Minimum direct gap of MoTeSe (single layer) as a function of biaxial strain in its plane

At which biaxial strain in its plane does MoTeSe (single layer) have a minimum direct gap of 1.467 eV, within 0.020 eV? To be answered by HSEsol calculations in VASP. Before the runs, all structures had been relaxed with PBEsol. Runs are available only at 0, +1.2, +2.4 and +4.8 %.

Initial setting 0 %, result 1.949 eV. Result of the first run is above the target. That run already sat at the limit of the range, so the search can only move one way. +2.4 % gives 1.685 eV.

A line through the last two results gives about +4.4 %. Nearest setting is +4.8 %, result 1.463 eV. This is within the tolerance around the target of 1.467 eV, so the search ends here after three runs.